Using r2SCAN in the unnamed plane-wave code, I searched for the pressure at which the calculated shortest interatomic distance of ZrO2 (fluorite) equals 2.178 Å to within 0.004 Å. Calculations can be carried out only at the following settings: -2, -1, 0, 0.9, 2.1, 4.5, 9, 15, 22.5 and 30 GPa.

The first run, at 0 GPa, gave 2.204 Å. It is known that pressure usually brings the atoms closer together. As my value so far was too high, I moved to 9 GPa, where the calculation gave 2.180 Å. This is close enough to 2.178 Å to fall within the tolerance, so no further runs were needed.